Tuning the lattice parameter a of Si4GeSnC4 (P3m1) by pressure

We search for the pressure that brings the lattice parameter a of Si4GeSnC4 (P3m1) to 3.048 Å ± 0.002 Å, using r2SCAN+rVV10 in VASP. No settings other than 0, 2, 4 and 6 GPa can be run.

At 0 GPa, the first calculation yields 3.075 Å. The search moves to 2 GPa, because the value is too high and pressure usually shortens the lattice parameters. The result there is 3.064 Å.

By a linear estimate, the target lies at about 4.9 GPa. The next run uses 4 GPa, the nearest available, and gives 3.052 Å. The last step did not go far enough. Continuing in the same direction to 6 GPa yields 3.042 Å. Between the neighbouring settings 4 GPa and 6 GPa, the result crosses 3.048 Å, but neither setting lands within the tolerance. The nearest result is 3.052 Å, at 4 GPa. Interpolating linearly between the two gives about 4.8 GPa for the target.